## Searching crystals of space group P1 that contain sulfur for a given volume per atom

Goal: a volume per atom of 25.13 Å³, with a tolerance of 0.50 Å³. Candidates: 17 crystals of space group P1 that contain sulfur. Method: PET-OMat-S in UPET, one crystal per run. Each candidate comes with a known mean atomic mass, as follows:

| candidate | mean atomic mass (u) |
|---|---|
| Zn4TeSeS2 | 66.53 |
| Cd4TeSe2S | 95.91 |
| Ag4SiGeS6 | 60.38 |
| ZnCu2SnTe3S | 90.76 |
| Li6Sb2Se5S | 50.86 |
| Mg7Zn2CdSe4S6 | 46.08 |
| AlGaIn2Se4S2 | 70.63 |
| MgZnCd2Te3S | 91.17 |
| MgAg2HgAs2S6 | 65.24 |
| InAgTeS | 95.59 |
| MgZnCd2Te2S2 | 79.23 |
| Mg2Zn2SeS3 | 44.32 |
| Cu4SiGeS6 | 45.60 |
| Li4SiGeS6 | 26.74 |
| ScAgTeS | 78.12 |
| Fe4Sb3AsS4 | 65.99 |
| Mg2Zn2TeSeS2 | 56.26 |

The choice rests on earlier results for crystals of space group P1 that contain sulfur. There, the volume per atom is mostly larger where the mean atomic mass is higher.

ScAgTeS comes first, with a volume per atom of 28.90 Å³.

Above target, so Mg2Zn2TeSeS2 is chosen for its lower mean atomic mass of 56.26 u. It yields 24.85 Å³.

The search ends here, after two runs. This crystal is the one sought.